Adjusting biaxial strain in the (0001) plane to obtain a given maximum zone-centre phonon frequency without LO shift for HgGeS (P3m1)

The question taken up next concerns HgGeS (P3m1): which biaxial strain in the (0001) plane gives it a maximum zone-centre phonon frequency without LO shift of 332 cm⁻¹, to within 1 cm⁻¹? It is settled by calculations with rVV10 in the unnamed code. Calculations are available at -1.2, 0, +1.2 and +2.4 % and at no other settings.

At 0 %, the starting point, the result is 342 cm⁻¹. Too high as it stands, the result leaves open which direction to take, so a second calculation follows at +1.2 %. It yields 332 cm⁻¹. Since this falls within the tolerance, the search is complete.